### Finding the strain along [100] under uniaxial stress that gives SiGe2Sn (Pmm2) a target mean nearest-neighbour distance

Calculations with SCAN+rVV10 in VASP are used to find at which strain along [100] under uniaxial stress the mean nearest-neighbour distance of SiGe2Sn (Pmm2) comes to 2.469 Å, within 0.001 Å. Runs are possible only at -2.4, -1.6, -0.8 and 0 %.

We start at −0.8 %. The result is 2.473 Å. So far the value is too high. We know that stretching a crystal usually moves its atoms apart. The search therefore moves to −2.4 % and obtains 2.465 Å. A straight line through the last two runs reaches the target at about −1.60 %. The nearest available setting is −1.6 %. It gives 2.469 Å. That is close enough to 2.469 Å. No further runs are needed.